In this part I wanted to find out which of 11 crystals of three elements has a net spin moment per atom of 1.597 μB, within 0.060 μB. I calculated the net spin moment per atom for one candidate at a time with WC in SIESTA. For the geometry of each crystal I used structures relaxed earlier with PBE.

For each candidate, the density of states near the Fermi level is known from earlier calculations, as shown in the following table.

```
candidate  structure  DOS within 0.2 eV of the Fermi level (states/eV per atom)
MnNiTe2        P-3m1                                                       0.51
FeCoB2        Pmn2_1                                                       0.58
VWO4            Cmmm                                                       0.46
Fe2NiPt         P2/m                                                       0.89
Co3Cu5Ru2      P-6m2                                                       0.83
Fe5NiPt2        Cmmm                                                       0.85
MnCuP         P4/nmm                                                       0.27
MnFe3B4           Pm                                                       0.61
CrHg2O4       I4/mmm                                                       0.31
Nb2VN3          Immm                                                       0.59
FeNi2Pt         Pmmm                                                       1.04
```

My choice was guided by a trend in earlier results for crystals of three elements: those with a higher density of states near the Fermi level mostly also have a larger net spin moment per atom.

My first calculation was for MnCuP, with a result of 0.000 μB.

Since the result was below the target, I moved to a higher density of states near the Fermi level and tried Fe2NiPt (0.89 states/eV per atom), which gave 1.633 μB.

So this is the crystal I was searching for, and I stopped at this point.